### Reaching a set transverse strain in Cr3Ir (Pm-3n) by adjusting the strain along [110] under uniaxial stress

For Cr3Ir (Pm-3n), the strain along [110] under uniaxial stress is varied until the transverse strain reaches −0.42 % within 0.06 %. Each run is a PET-OMAD-S calculation in UPET 0.3.1. At present, the runs are limited to -1.6, -0.8, +0.8 and +1.6 %.

Starting at −1.6 % gives a value of 0.59 %. The value so far is too high. Since a crystal that is stretched in one direction usually shrinks across it, the next run uses +0.8 %, which gives −0.29 %. Still short of the target, though in the right direction. Going on to +1.6 % gives −0.57 %. No setting meets the tolerance. The target of −0.42 % lies between the results for +0.8 % and +1.6 %, which are neighbouring settings, but neither is close enough. The closer one is +0.8 %, with −0.29 %. A straight line between the two results reaches the target at about +1.17 %.